Selection from crystals of space group C2 by density

For 8 crystals of space group C2, the aim was to find one with a density of 3.285 g/cm³, within 0.100 g/cm³. The density was obtained one candidate at a time, with MACE-MPA-0+D3(BJ) in MACE 0.3.16. The mean atomic mass is already known for every candidate and is listed below:

| candidate | mean atomic mass (u) |
|---|---|
| InAuP2O6 | 47 |
| KCuH2O2 | 23 |
| NaCuH2O2 | 20 |
| MgScHfIn5O12 | 51 |
| MgSc4HfIn2O12 | 40 |
| CsCuH2O2 | 38 |
| RbCuH2O2 | 31 |
| Mg2Zn3HgO6 | 45 |

In the search, use was made of earlier results for crystals of space group C2, which show that a higher density is mostly found together with a higher mean atomic mass.

1. The first candidate taken was MgSc4HfIn2O12, and its density came out as 4.716 g/cm³.
2. Too high a result was obtained, and the next candidate, RbCuH2O2, was picked for its lower mean atomic mass of 31 u. Its result is 3.172 g/cm³.
3. Too low a result was obtained, and the next candidate, CsCuH2O2, was picked for its higher mean atomic mass of 38 u. Its result is 3.506 g/cm³.

No crystal meeting the criteria was identified in three runs. A mean atomic mass in the range 31 u to 38 u is indicated by the results and by the rule used for the search, but no candidate that has not yet been tried lies in that range. The best result, 3.172 g/cm³, was obtained for RbCuH2O2.